Matching a target volume per atom in C (diamond) by varying the biaxial strain in the (001) plane

The question here is at which biaxial strain in the (001) plane the volume per atom of C (diamond) reaches 5.874 Å³, within 0.020 Å³. We answer it with SevenNet-l3i5 calculations in SevenNet. Only the settings -2.4, -1.2, 0, +1.2 and +2.4 % were available for the runs.

Starting at +1.2 %, we obtain 5.783 Å³. Because stretching a crystal usually gives it more volume, a result that is too low tells us which side of the range to try next. We therefore choose +2.4 % and obtain 5.874 Å³. The result is close enough to the target of 5.874 Å³, and the search stops after two runs.